**Selecting among films that contain boron by ionisation energy**

Calculations with PBE in Quantum ESPRESSO are used to find, among 13 films that contain boron, one whose ionisation energy is 4.8 eV within 0.1 eV. Candidates are taken one at a time. Previous calculations give the band gap for each of the candidates. These values are set out in the table that follows.

| candidate | crystal structure | film | band gap (eV) |
|---|---|---|---|
| InBP2(11-20) | P3m1 | 7.3 Å | 0.60 |
| B4PN3(010) | Cm | 6.8 Å | 1.21 |
| GaBSb2(11-20) | R3m | 4.1 Å | 0.91 |
| Ca3BN3(110) | P4/mmm | 12.6 Å | 0.74 |
| AlBAs2(110) | C2/m | 3.5 Å | 0.28 |
| BN(110) | zinc blende | 10.3 Å | 2.49 |
| Al5Ga3B2N10(11-20) | – | 8 Å, B at the surface | 2.11 |
| Al3B3PN5(11-20) | – | 9 Å, P at the surface | 1.75 |
| BAs(110) | zinc blende | 10.2 Å | 0.44 |
| AlB2P3(11-20) | P3m1 | 6.8 Å | 0.71 |
| Al3B3AsN5(11-20) | – | 9 Å, As at the surface | 1.51 |
| AlB3N4(11-20) | P3m1 | 6.8 Å | 2.25 |
| BP(11-20) | wurtzite | 11.2 Å | 0.93 |

Among films that contain boron, a larger band gap has mostly gone with a higher ionisation energy in earlier results, and the choice of candidates is guided by this.

The first calculation, for B4PN3(010), yields 5.7 eV. Since the result exceeds the target, BAs(110) is chosen next for its smaller band gap of 0.44 eV. Its value is 5.2 eV. This is too high, so the next candidate has a smaller band gap: AlBAs2(110), with 0.28 eV. It gives 4.8 eV. The crystal sought has therefore been found, after three runs.